# Adjusting shear strain between [11-20] and [1-100] to reach a specified mean nearest-neighbour distance in Ni3Cu3Sn2 (P-6m2)

Target: a mean nearest-neighbour distance of 2.5435 Å (tolerance 0.0010 Å) for Ni3Cu3Sn2 (P-6m2), to be reached by adjusting the shear strain between [11-20] and [1-100]. Method PET-OMAD-S, code UPET 0.3.1. The choice of setting is restricted to 0, +1.5, +3 and +4.5 %.

At +3 %, the result is 2.5529 Å. Too high. To find the direction, a second run follows at 0 %, giving 2.5642 Å.

A straight line through the last two runs reaches the target at about +5.5 %. The nearest available setting is +4.5 %, which gives 2.5438 Å. This matches the target within tolerance. Three runs in total.